The question is at what biaxial strain in the (0001) plane the density of GaInSb2 (P3m1) reaches 5.40 g/cm³, to within 0.01 g/cm³. It is answered by calculations with PET-OMat-S in UPET. Runs can only be done at -3, -2, -1 and 0 %. Nothing in between is available.

A first calculation at 0 % comes out at 5.33 g/cm³. Because stretching a crystal usually lowers its density, and the current value is too low, -2 % is the setting to try next. It gives 5.50 g/cm³. A straight line through the last two runs reaches the target at about -0.8 %. The nearest setting available is -1 %, which gives 5.41 g/cm³. That is within the tolerance of the target, so the search stops here after three runs.